Searching over the biaxial strain in the (001) plane for a target volume per atom in PtO2 (Pnnm)

For PtO2 (Pnnm), which biaxial strain in the (001) plane gives a volume per atom of 10.771 Å³, to within 0.040 Å³? Calculations with PBE, run in CP2K, will tell us. Calculations are possible at -2.4, -1.2, 0, +1.2 and +2.4 %, but not at any setting in between.

Starting at 0 %, we obtain 11.134 Å³. At this stage the value is too high. We know that stretching a crystal usually gives it more volume, so we move to -2.4 % and obtain 10.779 Å³. As this falls within the tolerance, we stop the search, having made two runs in total.